This study searches 12 crystals that contain aluminium for a transverse speed of sound of 2.22 km/s within 0.04 km/s. Each candidate is evaluated in turn with PET-OMAD-S as implemented in UPET 0.3.1.

The candidates are listed below together with their mean nearest-neighbour distance, as obtained in earlier calculations.

<table>
<tr><th>candidate</th><th>structure</th><th>mean nearest-neighbour distance (Å)</th></tr>
<tr><td>AlInAs2</td><td>P-4m2</td><td>2.512</td></tr>
<tr><td>SrAl2P2</td><td>P6_3/mmc</td><td>2.554</td></tr>
<tr><td>Al2InAs2P</td><td>P3m1</td><td>2.437</td></tr>
<tr><td>AlInSbP</td><td>Pmm2</td><td>2.517</td></tr>
<tr><td>BaAl2Ga2</td><td>Fmmm</td><td>2.807</td></tr>
<tr><td>AlCu3</td><td>Cu3Au type</td><td>2.567</td></tr>
<tr><td>InAlSb2</td><td>R3m</td><td>2.704</td></tr>
<tr><td>GaAlSb2</td><td>Ima2</td><td>2.651</td></tr>
<tr><td>AlIn2Sb2P</td><td>P3m1</td><td>2.613</td></tr>
<tr><td>AlGaIn2Sb3As</td><td>Cm</td><td>2.608</td></tr>
<tr><td>AlIn2Cu3O6</td><td>C2/m</td><td>1.897</td></tr>
<tr><td>Al6Cu3Ir</td><td>P3m1</td><td>2.460</td></tr>
</table>

For crystals that contain aluminium, earlier data suggest that the transverse speed of sound is mostly lower where the mean nearest-neighbour distance is larger, which is used to direct the search.

1. The initial calculation, for AlCu3, returns a transverse speed of sound of 2.60 km/s.
2. The result is above the target, so InAlSb2, with a larger mean nearest-neighbour distance of 2.704 Å, is calculated next and gives 2.22 km/s.

This crystal therefore meets the criterion of 2.22 km/s, and the search concludes after two runs.